Finding a wanted elastic constant C12 among crystals that contain caesium

The search covers 11 crystals that contain caesium. The goal is an elastic constant C12 of 5 GPa within 1 GPa, calculated for each candidate in turn with PBE in CP2K. Earlier calculations give the mean nearest-neighbour distance for every candidate. We collect these values in the following table.

```json
[
  {"candidate": "CsTlBrCl (P4mm)", "mean nearest-neighbour distance (Å)": 3.230},
  {"candidate": "CsCdF3 (cubic perovskite)", "mean nearest-neighbour distance (Å)": 2.477},
  {"candidate": "CsSrF3 (cubic perovskite)", "mean nearest-neighbour distance (Å)": 2.629},
  {"candidate": "Cs2AgAsCl6 (Fm-3m)", "mean nearest-neighbour distance (Å)": 2.804},
  {"candidate": "Cs2PtI6 (Fm-3m)", "mean nearest-neighbour distance (Å)": 3.055},
  {"candidate": "CsCaCl3 (cubic perovskite)", "mean nearest-neighbour distance (Å)": 2.967},
  {"candidate": "CsPbCl3 (cubic perovskite)", "mean nearest-neighbour distance (Å)": 3.119},
  {"candidate": "CsNaPb2F6 (R3)", "mean nearest-neighbour distance (Å)": 2.512},
  {"candidate": "Cs2SnPbCl6 (P4/mmm)", "mean nearest-neighbour distance (Å)": 3.076},
  {"candidate": "Cs4SnS4 (P-43m)", "mean nearest-neighbour distance (Å)": 2.952},
  {"candidate": "Cs2TeI6 (Fm-3m)", "mean nearest-neighbour distance (Å)": 3.285}
]
```

The choice follows a trend from earlier results for crystals that contain caesium. Where the mean nearest-neighbour distance is larger, the elastic constant C12 is mostly lower.

1. You start with CsPbCl3, which gives 8 GPa.
2. To bring the value down, you take CsTlBrCl, with a larger mean nearest-neighbour distance (3.230 Å), and obtain 12 GPa.
3. CsTlBrCl goes against the rule of thumb and takes the value further from the target. Clearly the mean nearest-neighbour distance alone does not decide, and you carry on. To bring the value down, you take Cs2TeI6, with a larger mean nearest-neighbour distance (3.285 Å), and obtain 6 GPa.

That matches the target of 5 GPa, and the search ends after three runs.